The task is to find the biaxial strain in the (100) plane at which TiWO5 (Pmn2_1) has an effective electron mass of 0.789 mₑ, to within 0.006 mₑ. The calculations use PBE in VASP 6.6.1. We can only run the calculation at the following settings: -1.5, -0.75, 0, +0.75 and +1.5 %.

We begin with 0 %, which gives 0.755 mₑ. That is too low, and from a single run we cannot tell which way to go. A second run at −0.75 % gives 0.701 mₑ. Fitting a straight line through the last two results gives about +0.47 %. The next run is at +0.75 %, as close as we can get, and it gives 0.778 mₑ. That step helped but did not reach the target, so we continue to +1.5 % and get 0.808 mₑ. The settings +0.75 % and +1.5 % are neighbours, and 0.789 mₑ lies between their results. Since neither is close enough, we report +0.75 % as the nearest, with 0.778 mₑ. A straight line between the two results would give 0.789 mₑ at about +1.02 %.

For reference, all of these runs are collected here in the order they were carried out.

\begin{tabular}{lr}
\hline
strain (\%) & electron mass (mₑ) \\
\hline
0 & 0.755 \\
-0.75 & 0.701 \\
0.75 & 0.778 \\
1.5 & 0.808 \\
\hline
\end{tabular}